## A search over the strain along [0001] under uniaxial stress for a target minimum direct gap of GaAlP2 (P3m1)

For GaAlP2 (P3m1), I determine with G0W0@PBEsol calculations in VASP 6.6.1 the strain along [0001] under uniaxial stress at which the minimum direct gap comes to 2.390 eV within 0.004 eV. For the crystal structures, I relied on a prior relaxation performed with PBE. I could only run calculations at -1.6, -0.8, 0, +0.8 and +1.6 %, so the answer is restricted to these settings.

A first calculation at 0 % results in 2.357 eV. The value lies below the target. With only one point I cannot tell the direction, so I try +1.6 % next and obtain 2.393 eV.

The result agrees with 2.390 eV within the tolerance, which concluded the search. In total I made two runs. I estimate by interpolation between the runs that 2.390 eV exactly is reached at about +1.467 %.